One by one, 15 crystals of space group Cm are calculated with PET-OMAD-S in UPET, with the goal of finding a transverse speed of sound of 2.58 km/s within 0.10 km/s. As a starting point, the following table gives the mean nearest-neighbour distance of each candidate, taken from earlier calculations.

```
candidate,mean nearest-neighbour distance (Å)
Al2Ga2Se3S3,2.362
MgCd2Hg3S6,2.497
Al4GaIn3As2P6,2.413
InAlN2,1.961
GaIn4BAs6,2.427
Si8SnC3,1.939
In3SbAsP,2.610
Si4GeSnC6,1.908
Sn5Pb5Te4S6,2.882
ScAlInN3,2.000
Nb4As3P,2.552
MgHfAl4N6,1.912
HfVSiGe,2.524
Ga2In2SbAs3,2.532
KNa3Ag8S6,2.591
```

Among crystals of space group Cm, a larger mean nearest-neighbour distance has mostly gone together with a lower transverse speed of sound in earlier results, and the search makes use of this.

For Si8SnC3, the first candidate, the calculated transverse speed of sound is 4.78 km/s.

Since the value is too high, we move to a crystal with a larger mean nearest-neighbour distance, namely MgCd2Hg3S6 at 2.497 Å. Its result is 1.64 km/s.

From a linear estimate based on the last two results, the target should lie at a mean nearest-neighbour distance near 2.330 Å. The nearest remaining candidate, Al2Ga2Se3S3 at 2.362 Å, gives 2.62 km/s.

The search thus ends with this crystal, which matches the target of 2.58 km/s within the tolerance. In total it took three runs.